Finding a crystal with a chosen band gap among crystals of space group R3m

Which of these 13 crystals of space group R3m has a band gap of 1.5 eV, within 0.2 eV? We calculate the band gap with SCAN in VASP 6.6.1, one candidate at a time.

The following table gives the formation energy for each candidate, as obtained in earlier calculations.

| candidate | formation energy (eV/atom) |
|---|---|
| SiGe5Sn2 | 0.09 |
| Nb2AlC | -0.60 |
| Si3Sn2Pb3 | 0.33 |
| V2AlC | -0.59 |
| MgSiN2 | -1.06 |
| AlAuAsI | -0.34 |
| LuGaO3 | -2.54 |
| K2ZrAlBO6 | -2.87 |
| Ta2AlC | -0.54 |
| AlBN2 | -1.16 |
| Ca2TeSe | -1.74 |
| AlGaO3 | -2.72 |
| Al4InP5 | -0.65 |

Earlier results for crystals of space group R3m show that those with a higher formation energy mostly have a smaller band gap. We use this to guide the choice.

We begin with K2ZrAlBO6, which gives 4.2 eV. Since we are above the target, we move to a higher formation energy. The candidate is MgSiN2 (-1.06 eV/atom), and it gives 2.1 eV. The linear estimate gives a formation energy of about -0.54 eV/atom. The nearest candidate left is Ta2AlC, whose formation energy is -0.54 eV/atom, and its result is 0.0 eV. Too low. We therefore choose Al4InP5, with a lower formation energy of -0.65 eV/atom, and obtain 1.4 eV. This result agrees with 1.5 eV within the tolerance, and the search ends with this crystal after four runs.